Exercise: at which biaxial strain in the (001) plane does the volume per atom of ScNbGe2O6 (Amm2) reach 13.92 Å³, within 0.02 Å³? We answer this with PBE calculations in VASP. Consider only -3, -2, -1 and 0 %, since runs at any other setting are not possible here.

We begin at 0 % and obtain 14.03 Å³. The current result is too high. It is known that stretching a crystal usually gives it more volume. The search therefore moves to -2 %, which gives 13.80 Å³. The line through the two most recent results meets the target at roughly -1.0 %. Rounded to an available setting, this is -1 %, giving 13.91 Å³. The value is accepted. In total, three runs were made.